In this section, the pressure was sought at which the volume per atom of AlBAsN (Pmm2) reached 11.54 Å³ to within 0.04 Å³. The runs were made with LDA in CP2K 2026.2. No settings other than 0, 4, 8 and 12 GPa could be used for the runs.

The value obtained in the first run, at 0 GPa, was 11.85 Å³.

The current result was too high. As pressure lowers the volume per atom, the setting was moved to 4 GPa, where the value came out at 11.53 Å³.

The result was therefore close enough to the target of 11.54 Å³, and no further runs were made.